Selecting from crystals of three elements by maximum zone-centre phonon frequency without LO shift

The search covers 9 crystals of three elements, and ends when a candidate with a maximum zone-centre phonon frequency without LO shift of 403.7 cm⁻¹, within 30.0 cm⁻¹, is found. Each PBEsol calculation is done in Quantum ESPRESSO. For each candidate, the mean atomic mass is known in advance:

\begin{tabular}{lrr}
\hline
candidate & structure & mean atomic mass (u) \\
\hline
GaAlP2 & R3m & 39.7 \\
SnSiO4 & I-4 & 35.1 \\
Cs2TeI6 & Fm-3m & 128.3 \\
NbTlPt & half-Heusler & 164.1 \\
TiVN & P4/nmm & 37.6 \\
Ge2SeS & P4/mmm & 64.1 \\
Rb2Pt3S4 & Fmmm & 98.3 \\
Ta2MoN3 & P-6m2 & 83.3 \\
B3PN2 & I-4m2 & 15.2 \\
\hline
\end{tabular}

In earlier results for crystals of three elements, those with a higher mean atomic mass have mostly had a lower maximum zone-centre phonon frequency without LO shift. This trend, which holds for crystals of three elements, is used to guide the choice.

Starting with SnSiO4, the result is 928.7 cm⁻¹. Since this lies above the target, the next candidate is Cs2TeI6, with a higher mean atomic mass of 128.3 u. It gives 164.4 cm⁻¹. A straight line through the last two results puts the target at a mean atomic mass of about 99.1 u. Of the candidates left, Rb2Pt3S4 comes nearest (98.3 u), and it gives 391.2 cm⁻¹. That matches the target of 403.7 cm⁻¹, and the search stops after three runs.